Searching crystals of space group R-3m that contain nickel for a target minimum optical phonon frequency

The search is among 11 crystals of space group R-3m that contain nickel. The target is a minimum optical phonon frequency of 78 cm⁻¹, within 3 cm⁻¹. Calculations are made singly, with MEAM in LAMMPS. Values of mean nearest-neighbour distance from earlier calculations are available for all candidates. They are shown here.

| candidate | mean nearest-neighbour distance (Å) |
|---|---|
| Ni3Pd4 | 2.60 |
| Fe5Ni | 2.36 |
| Ni4Pd | 2.51 |
| MnCoNi6 | 2.42 |
| Fe2CoNi2 | 2.50 |
| Fe4CoNi2 | 2.46 |
| MnFeCo3Ni3 | 2.51 |
| Fe4Ni | 2.54 |
| NiCu4 | 2.53 |
| FeCoNi6 | 2.41 |
| CoNi3 | 2.49 |

Earlier results for crystals of space group R-3m that contain nickel show that those with a larger mean nearest-neighbour distance mostly have a lower minimum optical phonon frequency. This is used to guide the choice.

The first choice is CoNi3, with a result of 111 cm⁻¹. Too high a value is found. Next comes Fe4Ni, whose mean nearest-neighbour distance is larger, at 2.54 Å. The result is 66 cm⁻¹. A straight line through the last two results puts the target at a mean nearest-neighbour distance of about 2.53 Å. Of the crystals left, NiCu4 comes nearest, with 2.53 Å. It gives 69 cm⁻¹. This is too low. So a crystal with a smaller mean nearest-neighbour distance is taken next: Ni4Pd, with 2.51 Å. It gives 76 cm⁻¹. The crystal sought has therefore been found.